Among 12 crystals that contain zinc, one with a minimum direct gap of 4.7 eV is sought. The tolerance is 0.2 eV. Candidates are calculated one after another with HSE03 in the unnamed code. Before these calculations, all structures were relaxed with PBEsol.

The mean atomic mass is known for all candidates. The table lists it.

\begin{tabular}{lrr}
\hline
candidate & structure & mean atomic mass (u) \\
\hline
ZnCdO2 & P-4m2 & 52.45 \\
ZnCdHg4Te6 & Cm & 145.48 \\
MgZnBi4O12 & Pm & 62.09 \\
ZnAl2O4 & spinel & 26.19 \\
MgZnHgO3 & P3m1 & 56.38 \\
Mg7ZnO8 & Cmmm & 22.72 \\
ZnCdHg4S6 & Cm & 97.71 \\
ZnO & wurtzite & 40.69 \\
ZnIn2O4 & spinel & 51.29 \\
Sc2ZnO4 & spinel & 31.33 \\
ZnGa2O4 & spinel & 38.40 \\
ZnCdO2 & P3m1 & 52.45 \\
\hline
\end{tabular}

The choice of candidates is guided by earlier results. For crystals that contain zinc, those with a higher mean atomic mass mostly have a smaller minimum direct gap. The first run is for ZnO. It gives 2.3 eV. Too low a value calls for a lower mean atomic mass. The next candidate is Mg7ZnO8, at 22.72 u. The result is 5.5 eV. The last two results define a straight line. It reaches the target at a mean atomic mass of about 27.21 u. ZnAl2O4 is nearest among those left, at 26.19 u, and it gives 5.7 eV. For ZnAl2O4, the value went the wrong way. The mean atomic mass alone does not decide the outcome. The search continues. Since the result is too high, ZnGa2O4 follows, its mean atomic mass being higher at 38.40 u. It gives 4.3 eV. The straight line through the last two results points to a mean atomic mass of about 34.91 u. The next candidate is Sc2ZnO4, at 31.33 u. Its value is 4.7 eV. This is within the tolerance. This crystal is the one sought.